Biaxial strain in the (0001) plane required for a target in-plane stress in Si3C (P3m1)

Sought: the biaxial strain in the (0001) plane that gives Si3C (P3m1) an in-plane stress of 1.348 GPa ± 0.200 GPa. Method: PBEsol. Program: GPAW. Calculations are available only at -1, -0.5, +0.5 and +1 %.

The first run, at -0.5 %, gives -0.827 GPa. It is known that more stretching needs more tensile stress. As the value so far is too low, the search continued with +0.5 %. The result was 0.962 GPa. Right direction, insufficient step. Continuing to +1 % gives 2.028 GPa. Neither +0.5 % nor +1 % gives a result within the tolerance, although the target 1.348 GPa lies between their results and no setting lies between them. The better of the two is +0.5 %, at 0.962 GPa. The linear estimate for the target is about +0.68 %.